The goal is a crystal with a c-axis Drude plasma energy of 5.0 eV, within 0.2 eV, from among 10 crystals that contain molybdenum. Each candidate is computed separately using PBEsol in the unnamed code. The table lists the Fermi velocity of each candidate, taken from earlier calculations.

| candidate | mean Fermi velocity (×10⁵ m/s) |
|---|---|
| Mo2GeC (P-6m2) | 4.4 |
| MoSiC2 (R3m) | 3.1 |
| WMoN (R3m) | 4.1 |
| W2Mo (P-3m1) | 7.9 |
| AlMoN2 (P3m1) | 2.4 |
| AlRu2Mo (P4/mmm) | 3.8 |
| TaMoN2 (P-6m2) | 4.9 |
| MoGe2 (I4/mmm) | 4.0 |
| WMo2 (P-3m1) | 7.6 |
| TiCu2Mo (P4mm) | 2.1 |

For crystals that contain molybdenum, earlier results indicate that the c-axis Drude plasma energy is mostly higher where the Fermi velocity is higher. This serves as a guide. MoSiC2 is calculated first and gives a c-axis Drude plasma energy of 2.3 eV. To raise the value, a candidate with a higher Fermi velocity is taken: TaMoN2, at 4.9 ×10⁵ m/s. The result is 5.7 eV. A straight line through the two most recent points reaches the target at a Fermi velocity of roughly 4.5 ×10⁵ m/s. The nearest candidate left is Mo2GeC, at 4.4 ×10⁵ m/s, and its result is 5.0 eV. This crystal fulfils the condition. The search ends after three runs.